Among 11 crystals that contain sulfur, I search for a band gap of 0.256 eV within 0.050 eV, using PW91 in Quantum ESPRESSO 7.5 for one candidate after another. I used structures that had been relaxed beforehand with PBE. For all candidates, the mean atomic mass is known in advance:

```
candidate           mean atomic mass (u)
Cd6Te5S (Cm)                         112
Cd3TeSeS (P3m1)                       96
Zn3TeS2 (I-4m2)                       65
Zn5Cd5Se8S2 (Cm)                      79
ZnPbS2 (P3m1)                         84
La4S3N2 (Pnnm)                        76
Mg6Te5S (Cm)                          68
Pb4TeS3 (Pm-3m)                      132
Cd5TeSe2S2 (I-4m2)                    91
Hg6Te5S (Cm)                         156
NaLiS2 (P3m1)                         24
```

I chose candidates with this in mind: among crystals that contain sulfur, earlier results show that the band gap is mostly smaller where the mean atomic mass is higher.

Zn3TeS2 comes first, and its band gap is 1.026 eV. Too high, so next comes Cd6Te5S with a higher mean atomic mass of 112 u, giving 0.392 eV. The last two results, joined by a straight line, suggest a mean atomic mass of about 122 u. I take Pb4TeS3 (132 u) as the nearest candidate left and get 0.241 eV. With this result, the search is complete. This is the crystal I was after.